This entry determines, by PBE+D3(BJ) calculations in GPAW 26.7.0, the strain along [1-100] under uniaxial stress at which MoS2 (P6_3/mmc) attains a volume per atom of 17.49 Å³ within 0.02 Å³. For this question I am restricted to runs at 0, +1, +2 and +3 %.

The first run, at 0 %, gives 17.26 Å³.

The value so far is too low. Since stretching a crystal usually gives it more volume, I move to +2 %, which gives 17.49 Å³. With this value inside the tolerance, the search is complete after two runs.